We want the strain normal to the plane of NbAs (I4_1md) to come to 2.6 %, within 0.2 %, and ask which biaxial strain in the (001) plane achieves this. The answer comes from PBE calculations in VASP. Only the settings -2.4, -1.2, +1.2 and +2.4 % are open to calculation, and no values in between can be tried.

The first run, at −1.2 %, gives 1.2 %.
So far the value is too low. Physics gives a clear hint here: a crystal that is stretched in a plane usually gets thinner across it. Following that hint, we move to −2.4 % and obtain 2.6 %.
This is within the tolerance, and the search ends here after two runs.